Goal: a mean nearest-neighbour distance of 2.556 Å (tolerance 0.020 Å) among 10 crystals that contain selenium. Method: PET-MAD-S 1.6+D3(BJ) in UPET 0.3.1, one candidate per run. Below, each candidate is shown with its mean atomic mass, known in advance.

```
candidate	structure	mean atomic mass (u)
Mg5Zn3Te2Se6	P1	65.4
ZrSnSe3S	Cm	79.8
Cu2AgPSe4	I-42m	72.7
H4SeCN2	Pmc2_1	15.4
SnSeS	C2/m	76.6
Bi4Te3Se2S	Pm	140.9
Bi3SbTe3Se3	Cm	136.8
Mg3CdTe2SeS	Pmm2	68.9
W2SeS3	P2/m	90.5
Hf5Se8S2	P-3m1	105.9
```

I guide the choice by a trend seen in earlier results for crystals that contain selenium: those with a higher mean atomic mass mostly have a larger mean nearest-neighbour distance. Starting candidate: Cu2AgPSe4, result 2.335 Å. To bring the value up, I picked W2SeS3, with a higher mean atomic mass (90.5 u), and got 2.423 Å. The two latest results, joined by a straight line, point to a mean atomic mass of roughly 117.4 u. I chose Hf5Se8S2, whose mean atomic mass of 105.9 u is closest, and got 2.631 Å. I stopped after three runs without finding the crystal. Given the search rule and my results, its mean atomic mass should lie between 90.5 u and 105.9 u, and every untried candidate falls outside that range. The best I reached was 2.631 Å for Hf5Se8S2.